The task is to find which of 11 crystals of space group Imma has a mean nearest-neighbour distance of 2.5080 Å, within 0.0300 Å. For this, the mean nearest-neighbour distance of one candidate after another is calculated with r2SCAN, using GPAW 26.7.0. The following table lists the mean atomic mass of each candidate, which is already known.

```json
[
  {"candidate": "CaTiO3", "mean atomic mass (u)": 27.2},
  {"candidate": "HfTiSe4", "mean atomic mass (u)": 90.4},
  {"candidate": "AlCuRu", "mean atomic mass (u)": 63.9},
  {"candidate": "NbBiTe4", "mean atomic mass (u)": 135.4},
  {"candidate": "Ca3SiO", "mean atomic mass (u)": 32.9},
  {"candidate": "TiSnO3", "mean atomic mass (u)": 42.9},
  {"candidate": "Al2CdS2O2", "mean atomic mass (u)": 37.5},
  {"candidate": "GaInAs2", "mean atomic mass (u)": 83.6},
  {"candidate": "TaW", "mean atomic mass (u)": 182.4},
  {"candidate": "Li2ZrTi", "mean atomic mass (u)": 38.2},
  {"candidate": "NbVC2", "mean atomic mass (u)": 42.0}
]
```

The choice of candidates can be guided by earlier results for crystals of space group Imma. In those, the mean nearest-neighbour distance was mostly larger when the mean atomic mass was higher.

1. The search is started with NbVC2. Its mean nearest-neighbour distance comes out as 2.1466 Å.
2. A higher mean atomic mass should bring the value up, so HfTiSe4 is chosen, with 90.4 u. Its result is 2.5948 Å.
3. If a straight line is drawn through the last two results, the target is expected at a mean atomic mass of about 81.0 u. The closest candidate left is GaInAs2 (83.6 u), for which 2.7181 Å is obtained.
4. The rule of thumb does not hold for GaInAs2: its result has moved away from the target. Other factors besides mean atomic mass must play a part, and the search is continued. A lower mean atomic mass should bring the value down, so TiSnO3 is chosen, with 42.9 u. Its result is 2.0647 Å.
5. By a linear estimate through the last two points, a mean atomic mass of about 70.5 u would be needed. Of the candidates not yet calculated, AlCuRu comes nearest, at 63.9 u, and its result is 2.4889 Å.

The crystal that was sought has thus been found.